Searching crystals of space group Amm2 for a wanted value of effective electron mass

We searched among 12 crystals of space group Amm2 for one with an effective electron mass of 0.30 mₑ, within 0.03 mₑ, calculating the effective electron mass of one candidate at a time with LDA in SIESTA. Before the search, we gathered the band gap of each candidate from earlier calculations:

| candidate | band gap (eV) |
|---|---|
| SiPN3 | 0.9 |
| Ba2TiSnO6 | 2.1 |
| Zr3TiO8 | 2.7 |
| Zn4Te3Se | 0.9 |
| Mg3CdO4 | 1.7 |
| Zn4Te2SeS | 1.1 |
| NbSb2AsO10 | 1.2 |
| Zn3CdO4 | 0.5 |
| Al4AsP3 | 1.2 |
| Ba2ZrTiO6 | 2.6 |
| Zr3HfO8 | 4.0 |
| MgCd3Se2S2 | 1.2 |

For crystals of space group Amm2, earlier results indicated that a larger band gap mostly went with a larger effective electron mass. We used this to choose among the candidates. A first run was made for Zn3CdO4, giving 0.12 mₑ. Since the value was below the target, the search moved to a larger band gap with Zn4Te2SeS, at 1.1 eV, which gave 0.11 mₑ. The result for Zn4Te2SeS moved away from the target, against the rule of thumb, so band gap was not all that counted. The search went on. Since the value was below the target, the search moved to a larger band gap with Mg3CdO4, at 1.7 eV, which gave 0.30 mₑ. With the value inside the tolerance around the target of 0.30 mₑ, this crystal was the answer, found after three runs.